### Locating a crystal with a chosen formation energy among crystals of space group Pnma that contain sulfur

Using PBE in SIESTA 5.4.2, we went through 8 crystals of space group Pnma that contain sulfur one candidate at a time, looking for one with a formation energy of -1.630 eV/atom, within 0.050 eV/atom. Below, the candidates are listed together with their known mean atomic mass.

```
candidate,mean atomic mass (u)
Sc2PbS4,61
HfSO5,42
TiSO5,23
VSO5,23
TaS,107
VS,42
SnSO5,33
ZrSO5,29
```

Earlier work on crystals of space group Pnma that contain sulfur shows that their mean atomic mass and formation energy mostly rise together: a higher mean atomic mass tends to mean a higher formation energy. This informs our choice.

The search starts with TaS, which gives -0.773 eV/atom. To bring the result down, we pick a crystal with a lower mean atomic mass, namely Sc2PbS4 (61 u), and obtain -1.638 eV/atom. The result falls within the tolerance, so this is the crystal the search was after.